The strain along a shortest lattice vector under uniaxial stress at which WS2 (single layer) attains an electron affinity of 4.076 eV, within 0.007 eV, is sought through calculations with r2SCAN in GPAW 26.7.0. Results are available solely for -0.5, 0, +0.5 and +1 %.

A first calculation at 0 % yields 4.027 eV.
The value is too low, and one run does not show which way to go, so -0.5 % is tried next: 3.991 eV.
By a straight line through the two latest runs, the target lies at about +0.68 %, so +0.5 % is next, giving 4.063 eV.
Continuing in the same direction to +1 % gives 4.097 eV.
The search finds no suitable setting. Results for +0.5 % and +1 %, which are neighbours, bracket 4.076 eV without either falling within the tolerance. Interpolating linearly between them gives about +0.69 %, while the closest actual setting is +0.5 %, at 4.063 eV.